Target: electron affinity equal to 1.473 eV within 0.100 eV, among 9 films that contain oxygen. Method BLYP, code Quantum ESPRESSO, one candidate per run. Before these calculations, all crystal structures were relaxed with PBE. The band gap of each candidate is known from earlier calculations:

| candidate | crystal structure | film | band gap (eV) |
|---|---|---|---|
| Zr3Sn2O10(100) | – | 9 Å, Sn at the surface | 0.580 |
| Zr3Ti2O10(100) | – | 9 Å, Ti at the surface | 1.663 |
| Al2GaBiO6(0001) | – | 9 Å, Bi at the surface | 3.260 |
| LaYO3(11-20) | P3m1 | 3.8 Å | 2.876 |
| Zr3Hf2O10(100) | – | 9 Å, Hf at the surface | 2.863 |
| LuYO3(11-20) | P3m1 | 7.2 Å | 2.733 |
| WO3(100) | P4/ncc | 13.4 Å | 1.077 |
| BiVO4(110) | I4_1/amd | 10.5 Å | 2.535 |
| Rb2O(11-20) | R-3m | 10.7 Å | 0.372 |

Previous results for films that contain oxygen say that a larger band gap mostly means a smaller electron affinity, at least within this group. The search relies on that. The calculated electron affinity of Zr3Ti2O10(100), the first candidate, is 4.220 eV. Too high, so next a crystal with a larger band gap: LaYO3(11-20) (2.876 eV), which gives 1.420 eV. This crystal meets the target within the tolerance. Total: two runs.